For WMoS4 (R3m), the biaxial strain in the (0001) plane is sought at which the band gap equals 0.82 eV within a tolerance of 0.02 eV. The calculations are done with LDA in SIESTA. All calculations use crystal structures that had previously been relaxed with PBE+D3(BJ). A run may be performed at each of the settings -2.4, -1.2, 0, +1.2 and +2.4 %, but at no other setting.

At 0 %, the first calculation yields 0.76 eV. As the value falls short of the target and one point gives no direction, a second calculation is carried out at +1.2 %. It yields 0.59 eV. The last step took the result further from the target, so the search turns to -1.2 %, on the other side. It gives 0.78 eV. The result moved toward the target without reaching it, so -2.4 %, further on, is tried next. The result is 0.83 eV. This result is acceptable within the tolerance, which ends the search.